At which biaxial strain in the (001) plane does the volume per atom of CoNiO2 (Pmmm) reach 8.73 Å³, within 0.02 Å³? This is answered with LDA calculations in VASP 6.6.1. The calculations are limited to -2.4, -1.2, 0, +1.2 and +2.4 %, and no other settings are possible.

We start at +1.2 % and obtain 8.61 Å³. The value so far is too low. Since stretching a crystal usually gives it more volume, the next setting should lie on the side that corrects this, so the next run uses +2.4 %. It gives 8.73 Å³. This is within the tolerance, so the search stops here.